Which of 15 films that contain oxygen has an electron affinity of 2.074 eV, within 0.200 eV? The electron affinity is calculated for one candidate at a time with PBE in VASP. The geometries come from a prior relaxation with r2SCAN.

Known band gaps from earlier calculations, one per candidate:

\begin{tabular}{lrrr}
\hline
candidate & crystal structure & film & band gap (eV) \\
\hline
ZrO2(100) & P4\_2/nmc & 9.0 Å & 3.02 \\
Sr2TaGaO6(100) & I4/m & 11.1 Å & 3.26 \\
Ba2CaMoO6(110) & Fm-3m & 11.8 Å & 2.09 \\
GeO2(100) & Pbcn & 6.5 Å & 2.12 \\
Ta2O5(010) & Pmmn & 19.5 Å & 1.08 \\
Nb2O5(010) & Pmmn & 12.9 Å & 1.37 \\
Sc2TaNbO8(001) & Immm & 10.3 Å & 2.03 \\
NaNO2(010) & Imm2 & 10.8 Å & 1.96 \\
LuVO4(001) & I4\_1/a & 5.5 Å & 2.97 \\
NbVO5(010) & Cm & 9.2 Å & 1.69 \\
LaTaSiGeO8(100) & I-4m2 & 6.9 Å & 2.99 \\
Y2Si2O7(010) & P2\_1/c & 10.8 Å & 4.19 \\
MgSb2O6(100) & P4\_2/mnm & 7.0 Å & 1.94 \\
Mg4ZnO5(100) & C2/m & 17.2 Å & 0.26 \\
ZrHfO4(001) & P-42\_1m & 6.4 Å & 3.99 \\
\hline
\end{tabular}

The choice follows a trend from earlier results for films that contain oxygen: where the band gap is larger, the electron affinity is mostly smaller.

We begin with NbVO5(010). Its electron affinity comes out as 4.988 eV. The result lies above the target. A crystal with a larger band gap comes next, ZrHfO4(001) (3.99 eV), and gives 2.291 eV. A straight line through the last two results puts the target at a band gap of about 4.18 eV. Of the remaining candidates, Y2Si2O7(010) comes nearest (4.19 eV) and gives 2.186 eV. The result meets the target, so this crystal ends the search.